### Search over strain along [0001] under uniaxial stress for a set mean nearest-neighbour distance of MgHfHg6 (P-6m2)

Question: at which strain along [0001] under uniaxial stress does the mean nearest-neighbour distance of MgHfHg6 (P-6m2) reach 2.9718 Å, within 0.0020 Å? Calculations with PET-MAD-S 1.6 in UPET are used to find out. We can set up runs at -2.25, -1.5, -0.75 and 0 % and at no other setting.

The first setting tried is 0 %, which gives 3.0023 Å. So far the value is too high. Known from physics: stretching a crystal usually moves its atoms apart. Next run uses −0.75 % and gives 2.9909 Å.

The last two runs, joined by a straight line, put the target near −2.01 %. Next is −2.25 %, the nearest available, with 2.9707 Å. Target reached, and the search ends after three runs.